Shear modulus of crystals of space group P6_3mc: search for a target value

The shear modulus was to come to 19.9 GPa, within 1.0 GPa, for one of 13 crystals of space group P6_3mc. The candidates were calculated singly with rev-vdW-DF2 in VASP.

Each candidate's mean nearest-neighbour distance, known from previous calculations, is shown in the table below.

| candidate | mean nearest-neighbour distance (Å) |
|---|---|
| SnSe | 2.76 |
| MoTeS | 2.53 |
| ReTeS | 2.51 |
| NbTeSe | 2.67 |
| SiC | 1.89 |
| PbSe | 2.83 |
| Al2TeSe | 2.57 |
| PtS2 | 2.40 |
| GeSe | 2.58 |
| MoTeSe | 2.61 |
| ZrS2 | 2.57 |
| Ga2TeSe | 2.52 |
| WTeS | 2.53 |

Among crystals of space group P6_3mc, earlier results had shown that the shear modulus was mostly lower where the mean nearest-neighbour distance was larger. The candidates were picked with this in mind. First, SiC was calculated: 187.4 GPa. This was too high, so a crystal with a larger mean nearest-neighbour distance came next: NbTeSe, whose mean nearest-neighbour distance was 2.67 Å. It gave 20.4 GPa. This was the crystal that was sought, and the search stopped after two runs.